Selecting from crystals of space group Pm by density

The task is to find, among 15 crystals of space group Pm, the one with a density of 4.380 g/cm³ within 0.200 g/cm³. Calculations with PBE in VASP 6.6.1 treat the candidates one by one. For every candidate, the mean atomic mass is already known and appears in the table.

| candidate | mean atomic mass (u) |
|---|---|
| Al5GaSb4AsP | 66.5 |
| MgZn2CdTe3Se | 91.2 |
| Si5Ge6Sn | 57.9 |
| Mg3Zn4CdS8 | 44.0 |
| Zn3PbTe2Se2 | 102.1 |
| NiPt2RuSi4 | 82.8 |
| CoIr | 125.6 |
| Fe2Ni8PdPt | 73.6 |
| B4Sb2AsP | 49.1 |
| YAl2InN4 | 39.2 |
| BeCd2HgS4 | 70.3 |
| Si3Ge2SnN8 | 32.9 |
| V3Bi3N8 | 63.7 |
| Al4Ga3BN8 | 27.5 |
| TaV2SbO10 | 40.3 |

In earlier results for crystals of space group Pm, the density is mostly higher when the mean atomic mass is higher. The candidates are chosen with this in mind. The first result, for Zn3PbTe2Se2, is 5.787 g/cm³. The result exceeds the target. The search moves to a lower mean atomic mass and takes MgZn2CdTe3Se (91.2 u), which gives 4.938 g/cm³. By a linear estimate, the target corresponds to a mean atomic mass of about 84.0 u. Of the candidates left, NiPt2RuSi4 with 82.8 u comes closest and returns 9.664 g/cm³. With NiPt2RuSi4, the result drifts away from the target, so the rule based on the mean atomic mass does not hold here. Since the value lies above the target, the search picks YAl2InN4, whose mean atomic mass of 39.2 u is lower. It gives 4.843 g/cm³. The last two results, joined by a straight line, point to a mean atomic mass of about 35.0 u. Si3Ge2SnN8 (32.9 u) lies nearest and gives 4.490 g/cm³. This crystal is the one the search looks for, so the search stops here.